Target: a change in volume per atom of 0.576 %, within 0.100 %, among 13 point defects in crystals that contain gallium. Calculations are GFN1-xTB in tblite, one candidate per run. Earlier calculations give the following distances to the site's neighbours for the candidates:

```
candidate    crystal structure                                                                defect  mean distance to neighbours (Å)
AlGa2In2P5                  Cm                                            Mg-doped, cell of 30 atoms                           2.4849
GaIn2As3                  P3m1                                                              16.7% Ge                           2.5259
GaAlAs2                   P3m1  Si-doped, −0.8% biaxial strain in the (0001) plane, cell of 36 atoms                           2.3650
Al3Ga3As4P2               P3m1                                            Sn-doped, cell of 36 atoms                           2.6648
Ga5SbAs4                    Cm                                            Te-doped, cell of 30 atoms                           2.7525
Al2GaAs3                  P3m1                                            Si-doped, cell of 48 atoms                           2.3681
GaInAsP                   P3m1                                                                25% Hg                           2.5850
AlGaIn2P4                 P3m1                                            Si-doped, cell of 32 atoms                           2.3209
Al3GaAsP3                 Pmm2                                            Sn-doped, cell of 32 atoms                           2.6303
Ga3InP4                    R3m                                             S-doped, cell of 32 atoms                           2.5075
Ga3In2As5                  R3m                                            Pb-doped, cell of 30 atoms                           2.7428
Al3Ga2SbAs4                R3m                                            Mg-doped, cell of 30 atoms                           2.5397
Al2Ga2As3P               P-4m2                                             N-doped, cell of 32 atoms                           2.0583
```

I go by a trend among point defects in crystals that contain gallium: a larger distance to the site's neighbours usually comes with a larger change in volume per atom.

1. First run: Si-doped AlGaIn2P4, with a change in volume per atom of -0.032 %.
2. That is too low, so next is a crystal with a larger distance to the site's neighbours: Si-doped Al2GaAs3, at 2.3681 Å. It gives 0.493 %.

This is within tolerance, so the search ends here after two runs.